In this example, the question is which of 14 crystals that contain selenium has a density of 7.589 g/cm³, within 0.100 g/cm³. We calculate the density for one candidate at a time, using rev-vdW-DF2 in CP2K.

The mean atomic mass of each candidate is already known, as listed in the table below.

```json
[
  {"candidate": "HfMoTe2Se2", "structure": "P2/m", "mean atomic mass (u)": 115},
  {"candidate": "NbSeS", "structure": "R3m", "mean atomic mass (u)": 68},
  {"candidate": "HfSe2", "structure": "P4_2/nmc", "mean atomic mass (u)": 112},
  {"candidate": "Ge2SeS", "structure": "Pm", "mean atomic mass (u)": 64},
  {"candidate": "ZrMoTe3Se", "structure": "P3m1", "mean atomic mass (u)": 108},
  {"candidate": "ReW3Se8", "structure": "Pmm2", "mean atomic mass (u)": 114},
  {"candidate": "Cd2Sn2Te3Se", "structure": "Pmm2", "mean atomic mass (u)": 116},
  {"candidate": "CaSe", "structure": "rock salt", "mean atomic mass (u)": 60},
  {"candidate": "Pb6Te2SeS3", "structure": "C2/m", "mean atomic mass (u)": 139},
  {"candidate": "Ge2Sn2TeSe4S3", "structure": "P3m1", "mean atomic mass (u)": 77},
  {"candidate": "TiSeS", "structure": "P6_3mc", "mean atomic mass (u)": 53},
  {"candidate": "ZrSe2", "structure": "CdI2 type", "mean atomic mass (u)": 83},
  {"candidate": "Ge2Sb2Se5", "structure": "Cm", "mean atomic mass (u)": 87},
  {"candidate": "WSnSeS3", "structure": "P3m1", "mean atomic mass (u)": 80}
]
```

For crystals that contain selenium, earlier results show a common pattern: when the mean atomic mass is higher, the density is mostly higher as well. Let's use that to pick candidates. The first candidate is Ge2SeS, and its density comes out as 4.687 g/cm³. This is too low, so a crystal with a higher mean atomic mass is taken next: HfMoTe2Se2, with 115 u. It gives 7.434 g/cm³. From the last two results, a linear estimate points to a mean atomic mass of roughly 118 u. We try Cd2Sn2Te3Se, whose mean atomic mass of 116 u is nearest, and obtain 6.395 g/cm³. Contrary to expectation, Cd2Sn2Te3Se moved the result away from the target. The mean atomic mass alone does not decide the outcome, and the search goes on. Because the result is too low, we choose Pb6Te2SeS3, whose mean atomic mass of 139 u is higher. Its result is 7.531 g/cm³. The result for Pb6Te2SeS3 is 7.531 g/cm³, close enough to 7.589 g/cm³, so the search ends after four runs.